Which of the sheets that contain bromine has the wanted ionisation energy?

Here the question is which of 9 sheets that contain bromine reaches an ionisation energy of 7.0 eV, within 0.1 eV. The candidates are calculated with PBEsol in GPAW 26.7.0, one at a time. The table below lists the band gap of each candidate, taken from earlier calculations.

| candidate | band gap (eV) |
|---|---|
| CdNi2Br6 | 0.84 |
| BiSbBr6 | 2.53 |
| Zn3CdBr8 | 3.46 |
| Mg2Zn2Br7Cl | 3.67 |
| CdPbBr4 | 2.95 |
| Mg2GeBr6 | 3.04 |
| ZnSiBr6 | 2.40 |
| SnBrN | 1.57 |
| CrBr2Cl | 1.55 |

In earlier results for sheets that contain bromine, the band gap and the ionisation energy have mostly risen together, so that a larger band gap usually means a higher ionisation energy. We follow this pattern when choosing the next candidate.

Our first choice is Mg2GeBr6, and its ionisation energy turns out to be 6.4 eV. As the value falls short of the target, a crystal with a larger band gap is chosen next. This is Mg2Zn2Br7Cl, at 3.67 eV, and the result is 7.2 eV. A linear estimate from the two most recent results suggests a band gap of roughly 3.51 eV. The closest candidate left is Zn3CdBr8, at 3.46 eV, which yields 7.0 eV. That is close enough to 7.0 eV, and the search ends with this crystal.